Which pressure gives Mn3Ni7PdPt (Pmmm) the lattice parameter c we want

I ran PET-OMat-S in UPET to find the pressure at which Mn3Ni7PdPt (Pmmm) reaches a lattice parameter c of 10.5508 Å. The tolerance was 0.0080 Å. I can only run it at 0, 1.5, 3 and 6 GPa.

The first run, at 0 GPa, gives 10.7002 Å. Right now the value is too high. Since pressure usually shortens the lattice parameters, I moved to 3 GPa. The value there is 10.6296 Å. A straight line through the last two runs reaches the target at about 6.3 GPa. The nearest available setting is 6 GPa, which gives 10.5486 Å. That is within the tolerance, so the search stops here.